Selecting from crystals of three elements by effective hole mass

This search goes through 9 crystals of three elements to find one whose effective hole mass is 1.41 mₑ, within 0.04 mₑ. Candidates are run one at a time with GLLB-SC in GPAW 26.7.0. All structures were first relaxed with PBE and then used as they were. The following table gives the minimum direct gap for each candidate, as obtained in earlier calculations.

```
candidate,structure,minimum direct gap (eV)
GeSiC2,P6_3mc,4.3
TiSn3O8,Immm,3.9
Al2InP3,Cmc2_1,3.2
BaSr3F8,Pm-3m,12.3
AlIn3N4,Pm,1.0
CdPbTe2,R3m,2.1
ZnSiN2,R3m,1.7
CaMg2Sb2,P-3m1,2.5
Ca3Al2N4,C2/c,5.1
```

To choose the next candidate, the workflow relies on earlier results for crystals of three elements: in these, a larger minimum direct gap mostly comes with a larger effective hole mass.

We start with ZnSiN2, which gives 0.86 mₑ. Since the value is too low, we pick Ca3Al2N4, whose minimum direct gap is larger at 5.1 eV. The calculation gives 0.92 mₑ. Too low, so we choose a larger minimum direct gap. The next candidate is BaSr3F8 (12.3 eV), which gives 1.38 mₑ. This crystal therefore meets the target of 1.41 mₑ, and the search is complete after three runs.